This section identifies which of 9 films with (110) faces has a maximum atomic spin moment of 2.918 μB, within 0.090 μB. We calculated candidates one by one with PBEsol in VASP. We took the structures from earlier relaxations with PBE. The table below lists the density of states near the Fermi level of each candidate from earlier calculations.

```
candidate      crystal structure                     film  DOS within 0.2 eV of the Fermi level (states/eV per atom)
Fe2CoAg(110)                Pmmm                    8.6 Å                                                       1.07
Fe3Co2(110)                    –  10 Å, Co at the surface                                                       0.96
BeCo(110)              CsCl type                   11.0 Å                                                       1.05
FeRh(110)              CsCl type                   10.6 Å                                                       0.90
MnNiSb(110)         half-Heusler                   10.4 Å                                                       0.37
MnAlNiSi(110)              F-43m                    8.0 Å                                                       0.42
Nb3Fe2(110)                    –  12 Å, Fe at the surface                                                       1.46
V3Al2Fe5(110)                  –  10 Å, Al at the surface                                                       0.62
FeCo2Ge(110)             Heusler                    8.1 Å                                                       0.57
```

Earlier results for films with (110) faces show that those with a higher density of states near the Fermi level mostly have a smaller maximum atomic spin moment. We used this to guide the choice. We began with V3Al2Fe5(110), which gives 1.044 μB. The value is too low. The next candidate, MnNiSb(110), has a lower density of states near the Fermi level of 0.37 states/eV per atom and gives 3.802 μB. A linear estimate places the target near a density of states near the Fermi level of 0.45 states/eV per atom. The closest remaining candidate is MnAlNiSi(110), with 0.42 states/eV per atom, which gives 3.092 μB. To lower the result, we chose FeCo2Ge(110), whose density of states near the Fermi level is higher (0.57 states/eV per atom). This gives 2.946 μB. Its value matches 2.918 μB within the tolerance, so this crystal is the one we looked for.